# Finding the pressure that sets the volume per atom of WMoTe2Se2 (P3m1)

Here the pressure is varied until the volume per atom of WMoTe2Se2 (P3m1) lies within 0.1 Å³ of 21.0 Å³. Every run uses PET-OMat-S+D3(BJ) and the program UPET. Runs are available at 0, 1.5, 3 and 4.5 GPa only, so the answer must be sought among these settings.

A first calculation at 0 GPa yields 21.9 Å³. As the current value is too high and pressure lowers the volume per atom, the search moves to 3 GPa. This gives 21.0 Å³. That result is close enough to the target of 21.0 Å³, and the search ends after two runs.